# GaN (zinc blende): finding the share of N replaced by As that gives the wanted mean nearest-neighbour distance

For GaN (zinc blende), which share of N replaced by As gives a mean nearest-neighbour distance of 2.2372 Å? A result within 0.0300 Å counts. We find out with PBE in the unnamed plane-wave code. Only a fixed set of settings can be run: 0, 25, 50, 75 and 100 %.

Our first setting is 0 %. It gives 1.9696 Å. The first run sat at one end of the settings, and the value was too low. There is nowhere to go but the other way. So the next run uses 25 %, which gives 2.0789 Å. From the last two runs, a linear estimate puts the target at about 61 %. We take 50 %, the closest available. It gives 2.1638 Å. A straight line through the last two runs reaches the target at about 72 %. The nearest available setting is 75 %. It gives 2.2323 Å. That is within the tolerance, so the search stops here.